# Searching crystals that contain magnesium for a given band gap

Question: which of 8 crystals that contain magnesium has a band gap of 0.413 eV, within 0.070 eV? We calculate the band gap with PBE in GPAW, one candidate at a time. Known formation energies of the candidates, from earlier calculations:

```
candidate	structure	formation energy (eV/atom)
Mg2Zn2HF7	Cm	-2.56
Mg3CdS4	P3m1	-1.24
BaSrMg4Bi4	P-3m1	-0.62
LiMgHgPd	F-43m	-0.45
Mg2VInO6	Cc	-2.18
Mg2TeS	R-3m	-1.05
BaSrMg4As4	P-3m1	-0.96
MgZnSe2	Pmc2_1	-0.97
```

Among crystals that contain magnesium, a higher formation energy has mostly gone with a smaller band gap in earlier results, so the search uses that.

BaSrMg4As4 first. Its band gap is 1.119 eV.

The result is above the target, so we move to a higher formation energy. BaSrMg4Bi4 has -0.62 eV/atom and gives 0.480 eV.

That settles it. This crystal is the one looked for.